At which strain along [11-20] under uniaxial stress does AlGaPN (P3m1) attain a transverse strain of 0.36 % within 0.07 %? I address this question with LDA in CP2K. I could only run calculations at -2.4, -1.2, +1.2 and +2.4 %, so the answer is restricted to these settings.

At +2.4 %, the first calculation yields -0.64 %.

At this point my result was too low. It is known that a crystal that is stretched in one direction usually shrinks across it, so the next setting I chose was +1.2 %, and it yielded -0.31 %.

Following a straight line through the last two runs, the target should lie near -1.2 %. The nearest available setting, -1.2 %, gives 0.38 %.

With 0.38 % at -1.2 %, the target of 0.36 % is reached after three runs.